The search looks among 8 crystals that contain yttrium for one with a maximum zone-centre phonon frequency without LO shift of 418.9 cm⁻¹, within 20.0 cm⁻¹. Candidates are calculated one by one with SevenNet-0+D3(BJ) in SevenNet 0.13.0.

For each candidate, the mean nearest-neighbour distance is known from earlier calculations:

<table>
<tr><th>candidate</th><th>mean nearest-neighbour distance (Å)</th></tr>
<tr><td>LuYO3 (R-3c)</td><td>2.178</td></tr>
<tr><td>Li6LaYBi4 (P2/m)</td><td>2.854</td></tr>
<tr><td>Li6LaYP4 (P2/m)</td><td>2.541</td></tr>
<tr><td>Li6LaYAs4 (P2/m)</td><td>2.616</td></tr>
<tr><td>YAlO3 (Imma)</td><td>1.964</td></tr>
<tr><td>YScAlN3 (P3m1)</td><td>2.210</td></tr>
<tr><td>Li6LaYSb4 (P2/m)</td><td>2.783</td></tr>
<tr><td>YScAlN3 (I4mm)</td><td>2.079</td></tr>
</table>

For crystals that contain yttrium, earlier results link the mean nearest-neighbour distance to the maximum zone-centre phonon frequency without LO shift: where the mean nearest-neighbour distance is larger, the maximum zone-centre phonon frequency without LO shift is mostly lower. The choice of candidates follows this.

1. First, YScAlN3 (P3m1) is calculated: 696.3 cm⁻¹.
2. This is too high, so a crystal with a larger mean nearest-neighbour distance is next: Li6LaYSb4, at 2.783 Å. It gives 346.0 cm⁻¹.
3. A straight line through the last two results puts the target at a mean nearest-neighbour distance of about 2.664 Å. Li6LaYAs4 comes nearest among those left, at 2.616 Å, and gives 405.1 cm⁻¹.

Li6LaYAs4 yields 405.1 cm⁻¹ and ends the search after three runs.